Among 13 crystals of space group I-42d, the crystal with a refractive index of 2.25, within 0.03, was searched for by calculating candidates individually with r2SCAN in the unnamed plane-wave code.

For reference, the previously calculated band gap of each candidate is given in the table.

```
candidate  band gap (eV)
LiAlTe2            2.783
MgSiAs2            1.526
Ge2SnN4            1.496
SnS2               2.345
HfGe2N4            3.055
ZrSe2              1.901
LiInSe2            2.120
LiYS2              3.323
LiAlSe2            3.540
LiGaSe2            2.703
CuBSe2             1.715
GeSe2              1.988
AgGaS2             1.568
```

Among crystals of space group I-42d, earlier results show that a larger band gap generally goes with a lower refractive index. This trend guided the choice of candidates. ZrSe2 was calculated first, with a refractive index of 2.39. The result lies above the target. The next candidate, SnS2, has a larger band gap (2.345 eV) and gave 2.24. This crystal thus satisfies the target of 2.25 and concludes the search.